## Searching crystals that contain tungsten for a wanted density of states near the Fermi level

The aim is to find, among 11 crystals that contain tungsten, a crystal whose density of states near the Fermi level is 0.26 states/eV per atom within 0.03 states/eV per atom. We calculate one candidate after another, using HSE06 in the unnamed code. For each candidate, the mean nearest-neighbour distance is available from previous calculations and is listed below.

\begin{tabular}{lr}
\hline
candidate & mean nearest-neighbour distance (Å) \\
\hline
Ti4W5 (P-3m1) & 2.5918 \\
Ti3Ru2W (P4/mmm) & 2.6642 \\
Ti2W2SiGe (P4mm) & 2.5645 \\
CoPd2W2Si4 (P3m1) & 2.3802 \\
Nb2W (I4/mmm) & 2.7779 \\
VW3CN3 (P3m1) & 2.1401 \\
Ti3WC4 (I4/mmm) & 2.1443 \\
CrWSbO (P4/nmm) & 2.3617 \\
NbW2CN2 (Cm) & 2.1659 \\
Ti2CuW (P4/mmm) & 2.6969 \\
NbW2Si6 (C222) & 2.5408 \\
\hline
\end{tabular}

Within crystals that contain tungsten, earlier results show the mean nearest-neighbour distances and densities of states near the Fermi level mostly rising together, with a larger mean nearest-neighbour distance usually meaning a higher density of states near the Fermi level. This is what guides our choice.

1. We start with CoPd2W2Si4, which gives 0.39 states/eV per atom.
2. The value is too high. NbW2CN2 has a smaller mean nearest-neighbour distance, namely 2.1659 Å, so it comes next, giving 0.26 states/eV per atom.

This is the crystal we were looking for, and the search ends here.